Objective: a volume per atom of 20.114 Å³ ± 0.600 Å³ among 14 crystals of the NiAs type. Method: r2SCAN in VASP, one candidate per run. The table below gives the mean atomic mass of every candidate, known in advance.

| candidate | mean atomic mass (u) |
|---|---|
| CuSn | 91.13 |
| TaN | 97.48 |
| PtGe | 133.86 |
| MgBi | 116.64 |
| IrSn | 155.47 |
| PtSb | 158.42 |
| FeP | 43.41 |
| RuSi | 64.58 |
| ScTe | 86.28 |
| MgO | 20.15 |
| PbS | 119.63 |
| MgAu | 110.64 |
| FeTe | 91.72 |
| CoAs | 66.93 |

Guiding rule, from earlier results for crystals of the NiAs type: the mean atomic mass and the volume per atom mostly rise together, so a higher mean atomic mass points to a larger volume per atom.

The first candidate is CoAs. Its volume per atom comes out as 13.428 Å³. The value falls short of the target. Next is MgAu, which has a higher mean atomic mass (110.64 u). Result: 20.592 Å³. That matches the target of 20.114 Å³, so this crystal is the one sought. The search is complete after two runs.